## Finding the pressure at which HfI2F2 (Cmmm) has the lattice parameter a we want

Which pressure brings the lattice parameter a of HfI2F2 (Cmmm) to 4.0720 Å? We accept anything within 0.0020 Å. To find out, we run PET-OMAD-S+D3(BJ) in UPET. Nothing between the listed points is computed. The available settings are 0, 0.5, 1 and 1.5 GPa.

The search begins at 0.5 GPa, which gives 4.0935 Å. The value came out too high. What we know is that pressure usually shortens the lattice parameters. So 1.5 GPa is the sensible next step. It gives 4.0733 Å. This meets the target 4.0720 Å within the tolerance. No more runs are needed.